Search over pressure for a target mean nearest-neighbour distance of AlBPN (P-6m2)

For AlBPN (P-6m2), the question is which pressure gives a mean nearest-neighbour distance of 1.822 Å within 0.001 Å. Each run is a PBE+D3(BJ) calculation in Quantum ESPRESSO. The entries for this crystal cover 0, 1, 2 and 4 GPa and no other settings.

At 2 GPa, the starting point, the result is 1.820 Å. The last result is too low. As pressure usually brings the atoms closer together, the next candidate is 0 GPa, whose run gives 1.825 Å. The last two results, joined by a straight line, point to about 1.2 GPa. At 1 GPa, the nearest setting, the result is 1.822 Å. This satisfies the tolerance. No more settings are tried.

The runs described above appear in the following table in order of execution.

```
pressure (GPa)  mean nearest-neighbour distance (Å)
2                                             1.820
0                                             1.825
1                                             1.822
```